# Tuning the strain normal to the plane of GaInCu2O4 (P-3m1) through the biaxial strain in the (0001) plane

The aim of this part of the work was to locate the biaxial strain in the (0001) plane for which the strain normal to the plane of GaInCu2O4 (P-3m1) equals 1.3 % within a tolerance of 0.1 %. The calculations were carried out with MACE-MPA-0 in MACE. Since runs are possible only at -2.4, -1.2, +1.2 and +2.4 %, the answer is restricted to these values.

The search started from -1.2 %, which gives a value of 0.6 %.

It is known that a crystal that is stretched in a plane usually gets thinner across it. As the current result was too low, this pointed to -2.4 % as the next setting, and the run there gave 1.3 %.

This is close enough to the target of 1.3 % to fall within the tolerance, which ended the search.